The search for a specified volume per atom among crystals that contain selenium

Which of 13 crystals that contain selenium has a volume per atom of 29.8 Å³, to within 0.3 Å³? To answer this, the volume per atom is calculated for one candidate at a time, with PBEsol in GPAW.

As a guide, the table below shows the mean atomic mass of each candidate, known beforehand.

| candidate | mean atomic mass (u) |
|---|---|
| MgPbSeS (Pmm2) | 85.63 |
| Na2Se3 (Cmc2_1) | 56.58 |
| ZnSe (NiAs type) | 72.18 |
| Al2GaInSe6 (Pm) | 71.23 |
| MgZnSeS (R3m) | 50.18 |
| Mg2SeS (P-4m2) | 39.91 |
| Li2WSnSe6 (R3) | 79.03 |
| MgGeSeC (Pmm2) | 46.98 |
| Mg3CdSe3S (R3m) | 56.79 |
| Zn2TeSe (Pmn2_1) | 84.33 |
| Ti2NiSe2S2 (Cm) | 53.78 |
| Mg3SeS2 (I4/mmm) | 36.00 |
| Cd4SeS3 (P3m1) | 78.10 |

The choice is guided by earlier results for crystals that contain selenium, in which those with a higher mean atomic mass mostly have a larger volume per atom as well.

1. We start with Mg3SeS2. Its volume per atom is 18.3 Å³.
2. Since the value falls short of the target, the next candidate should have a higher mean atomic mass. This is MgPbSeS, at 85.63 u, which yields 29.9 Å³.

At 29.9 Å³, the result for MgPbSeS is close enough to 29.8 Å³, and two runs were needed to find it.